This entry tracks a search for the share of Ge replaced by Si that brings the mean nearest-neighbour distance of GeSn (Imm2) to 2.5827 Å, within 0.0050 Å, using PBE calculations in VASP 6.6.1. Calculations are available only at the following settings: 0, 25, 50, 75 and 100 %.

Starting from 75 %, the first result is 2.5229 Å. This falls short of the target, but a single run cannot tell which way to go. A second run at 50 % gives 2.5397 Å. The change went the right way but too little. Pushing on to 25 % gives 2.5826 Å. That is close enough to the target of 2.5827 Å, and the search ends.